The question here is which biaxial strain in the (0001) plane gives Al5InSbN5 (P3m1) an in-plane stress of -5.63 GPa, within 0.50 GPa. I calculated it with MACE-MPA-0 in MACE. I have -2, -1, +1 and +2 % to choose from when setting up runs, and nothing in between.

The first run, at +2 %, gives 3.63 GPa. The result so far is too high. Since more stretching needs more tensile stress, I moved to +1 %, which gives 2.17 GPa. Right direction, not far enough yet. Next is -1 %, giving -2.40 GPa. The linear estimate from the last two points is about -2.4 %. I ran the closest available setting, -2 %, and got -5.72 GPa. That is close enough to -5.63 GPa, so I ended the search here.

All runs mentioned so far, in the order I made them:

```
strain (%)  in-plane stress (GPa)
2                            3.63
1                            2.17
-1                          -2.40
-2                          -5.72
```